To pin down the pressure at which Mo (bcc) had a mean nearest-neighbour distance of 2.7009 Å, within 0.0010 Å, a series of PBEsol runs was made in Quantum ESPRESSO. Only a fixed set of settings was available for the simulations: 0, 2, 4, 6 and 8 GPa.

A first calculation at 8 GPa yielded 2.6835 Å.

The value so far was too low. Since pressure usually brings the atoms closer together, the next run used 6 GPa, which gave 2.6893 Å.

Fitting a straight line to the last two runs gave an estimate of about 2.0 GPa. The closest available setting was 2 GPa, and it yielded 2.7014 Å.

That was close enough to 2.7009 Å, and the search ended after three runs.